This experiment searches 16 crystals of four elements for a band gap of 4.49 eV, with a tolerance of 0.10 eV. The band gap of each candidate is obtained separately with PBEsol+D3(BJ) in GPAW 26.7.0. The crystal structures had been relaxed beforehand with PBE.

Known mean atomic mass of the candidates:

| candidate | mean atomic mass (u) |
|---|---|
| Zn2Cd2TeS3 (Pmm2) | 72.42 |
| Mg3HgSe2S2 (Cm) | 61.95 |
| Li4H3ClO3 (P2_1/m) | 10.38 |
| Au2BiAsO8 (C2) | 67.15 |
| AlGaSbAs (I2_12_12_1) | 73.35 |
| Li4Au2SnPb (R3m) | 93.45 |
| Ga2In2As3P (Pmm2) | 78.10 |
| BaAl2PbO6 (R32) | 49.45 |
| AgGe2BiP4 (I-4) | 73.25 |
| Ga2InSb2As (P3m1) | 95.45 |
| SiGeN2O (P2_1) | 28.95 |
| Cs2GePbI6 (P4/mmm) | 130.71 |
| ZnSiBiP (R3m) | 83.35 |
| SiSn2CO8 (C2) | 33.79 |
| AlInSbAs (R3m) | 84.62 |
| Zn3HgSe2S2 (Cm) | 77.35 |

For crystals of four elements, previous results show that the band gap is mostly smaller where the mean atomic mass is higher. The next candidate is chosen with this in mind.

The calculation of Ga2In2As3P, as first candidate, yields 0.00 eV.

This is too low, so a crystal with a lower mean atomic mass is taken next: Li4H3ClO3, with 10.38 u. It gives 4.55 eV.

That identifies the crystal in question, and the search stops here.